Finding the pressure that gives CaZr2PbO6 (Amm2) the density I want

The question is at which pressure the density of CaZr2PbO6 (Amm2) reaches 6.364 g/cm³, within 0.030 g/cm³, and PBEsol calculations in SIESTA 5.4.2 are used to find it. We can run the calculation at 0, 4, 8 and 16 GPa and at no other setting.

Starting at 4 GPa, the calculation yields 6.546 g/cm³. The value so far is too high, and since pressure raises the density, the next setting to try is 0 GPa, which gives 6.360 g/cm³. That falls within the tolerance, so no further runs are needed.